# Finding the biaxial strain in the (001) plane that gives Cu5Ag3O4 (Cm) a chosen volume per atom

This search uses PBEsol in VASP to find the biaxial strain in the (001) plane at which Cu5Ag3O4 (Cm) reaches a volume per atom of 14.22 Å³ within 0.01 Å³. Runs were not possible at arbitrary settings. We could use -1.5, 0, +1.5 and +3 % and no others.

A first run at 0 % returns 14.10 Å³. The result so far is too low. Since stretching a crystal usually gives it more volume, the next setting should lie on the side that corrects this, so we ran +3 %, which gave 14.22 Å³. This result meets the target within the tolerance, so we stopped the search at this point.